The target is a maximum zone-centre phonon frequency without LO shift of 804.1 cm⁻¹, within 20.0 cm⁻¹. There are 8 crystals of space group I-42d to choose from. Candidates are calculated one by one, using PET-MAD-S 1.6 in UPET.

The table below shows the bulk modulus for each candidate. These values come from earlier calculations.

```
candidate	bulk modulus (GPa)
CuAsN2	164
CuSbN2	136
CuBiN2	122
NaInS2	32
CaLa2Se4	55
Hf2GeN4	180
TiSn2N4	141
NaAlTe2	24
```

For crystals of space group I-42d, earlier results link two properties. When the bulk modulus is higher, the maximum zone-centre phonon frequency without LO shift is mostly higher. The search follows this trend.

The first candidate is NaInS2. Its maximum zone-centre phonon frequency without LO shift comes out at 334.9 cm⁻¹. This lies below the target. A higher bulk modulus should help. TiSn2N4 is taken next, with a bulk modulus of 141 GPa. The result is 777.6 cm⁻¹. The result is below the target. A crystal with a higher bulk modulus is needed. CuAsN2 has a bulk modulus of 164 GPa, and it gives 746.2 cm⁻¹. This step went the wrong way. CuAsN2 was chosen for its bulk modulus, but the result moved away. The bulk modulus alone does not decide. The search continues. Since the value is too low, a crystal with a higher bulk modulus is chosen next. This is Hf2GeN4, with 180 GPa, and it gives 813.3 cm⁻¹. Hf2GeN4 gives 813.3 cm⁻¹. This meets the target of 804.1 cm⁻¹. The search took four runs.